## Searching crystals of space group Pmma for a given bulk modulus

Of 14 crystals of space group Pmma, one is sought whose bulk modulus is 210.2 GPa, within 7.0 GPa. Runs use MACE-MPA-0 in MACE, one candidate after another. Earlier calculations give the volume per atom of each candidate, as listed below.

| candidate | volume per atom (Å³) |
|---|---|
| ReWO6 | 14.00 |
| NbVO4 | 18.71 |
| LaGeNO2 | 11.96 |
| InPd2Sb | 20.92 |
| ZnCdGeO4 | 12.24 |
| PdIr3SiGe | 14.51 |
| AlMoN2 | 9.59 |
| AgAu3Sn4 | 23.91 |
| ThLaZn4 | 22.10 |
| Al4CdCo | 16.48 |
| Fe2NiCuPt4 | 13.87 |
| HfTiGe2 | 17.56 |
| ZrAlFe4 | 13.57 |
| ZrPtGe2 | 17.73 |

In earlier results for crystals of space group Pmma, the bulk modulus was mostly lower where the volume per atom was larger. This rule, limited to crystals of space group Pmma, informs the selection.

First candidate: InPd2Sb. It gives 83.1 GPa. Since the value is too low, Fe2NiCuPt4 is chosen for its smaller volume per atom of 13.87 Å³. Its result is 215.4 GPa. Having found the crystal that meets the target, the search stops after two runs.